Finding the share of Se replaced by S that gives PdSe2 (Pa-3) the wanted volume per atom

Here's the question: at which share of Se replaced by S does the volume per atom of PdSe2 (Pa-3) reach 18.0 Å³, to within 0.1 Å³? We answer it with PBE calculations in Quantum ESPRESSO. Here the choice is fixed in advance: a run is possible at 0, 37.5, 50, 87.5 and 100 % and at no other setting.

At 50 %, the first calculation comes out at 19.1 Å³. Higher than we want. A single run can't show the direction, so we take 37.5 % next and get 19.5 Å³. Drawing a straight line through these two points, the target falls at roughly 84 %. We go to 87.5 %, the closest setting we can use, and get 18.0 Å³. That is within the tolerance, so we stop.